The question is which of 12 films that contain iron has a maximum atomic spin moment of 2.916 μB, within 0.040 μB. The maximum atomic spin moment is calculated for one candidate at a time with WC in SIESTA. Relaxation of the structures was done separately, with PBE.

Earlier calculations give the density of states near the Fermi level of each candidate. The table lists these values.

```
candidate,crystal structure,film,DOS within 0.2 eV of the Fermi level (states/eV per atom)
FeCo2Pt3(010),C2/m,7.6 Å,1.201
TiFeSb4(100),I422,10.0 Å,0.713
Fe2NiPt(110),Pmmm,4.3 Å,1.100
Mn2Fe3B5(010),–,"7 Å, Mn at the surface",0.710
ZnFeNiSn(110),P4mm,8.6 Å,0.554
Fe2TeSe(11-20),P-6m2,8.0 Å,1.304
FeNiB2(010),Amm2,8.7 Å,0.522
MnFe2CoNi2(001),P2/m,18.3 Å,0.685
FeCoB2(100),Pmn2_1,6.0 Å,0.655
FeNi3(111),Cu3Au type,8.2 Å,0.856
FeCo(110),CsCl type,6.0 Å,0.751
Fe3Pd(010),Cmmm,8.4 Å,0.788
```

This search draws on earlier results for films that contain iron. In those, the maximum atomic spin moment was mostly larger when the density of states near the Fermi level was higher. The next candidate is chosen accordingly.

The calculation for Fe2TeSe(11-20) comes first. Its maximum atomic spin moment is 3.223 μB. This is above the target. The next candidate should have a lower density of states near the Fermi level. The choice is Fe2NiPt(110) (1.100 states/eV per atom), which gives 2.963 μB. The target is lower. Hence FeNi3(111) is tried, whose density of states near the Fermi level is lower at 0.856 states/eV per atom. Its value is 2.953 μB. This crystal meets the target of 2.916 μB. The search ends here.